At which share of Zn replaced by Cd does ZnO (rock salt) have a mean nearest-neighbour distance of 2.28 Å, within 0.01 Å? The calculations below, done with LDA in Quantum ESPRESSO 7.5, answer this. The setup allows runs at 0, 25, 50, 75 and 100 % and at no other settings.

The first setting is 100 %. The result is 2.32 Å. With the first run at the limit of the range giving a value that was too high, every remaining setting lies on one side of it. Next in line was 75 %, which gave 2.28 Å. This lies within the tolerance of the target, which ends the search.